# Screening crystals that contain aluminium for a target band gap

Goal: find one of 13 crystals that contain aluminium with a band gap of 4.80 eV, within 0.20 eV. Candidates are calculated one by one with r2SCAN in VASP. The structures used here come from an earlier relaxation with PBEsol. Known mean atomic mass of each candidate:

| candidate | mean atomic mass (u) |
|---|---|
| AlAuSeS (Pmn2_1) | 84 |
| TiAlRu2 (Heusler) | 69 |
| AlTlF4 (P4/mmm) | 51 |
| Al5As4P (I-4) | 47 |
| Y3AlIn2N6 (P3m1) | 51 |
| ScAl4BN6 (P3m1) | 21 |
| Al5GaP6 (Cm) | 33 |
| AlIn4SbN6 (P3m1) | 58 |
| Al4NiRu (R-3m) | 45 |
| LiAlGeO4 (I-4) | 24 |
| AlIn (R-3m) | 71 |
| Al2Ga3Sb5 (Imm2) | 87 |
| Al6Pt6W (Cm) | 117 |

Earlier results for crystals that contain aluminium show that those with a higher mean atomic mass mostly have a smaller band gap. This guides the choice.

We start with Al2Ga3Sb5. It gives 0.82 eV. This is too low. So a crystal with a lower mean atomic mass is next: LiAlGeO4, with 24 u. It gives 4.72 eV. This crystal is the match. The search took two runs.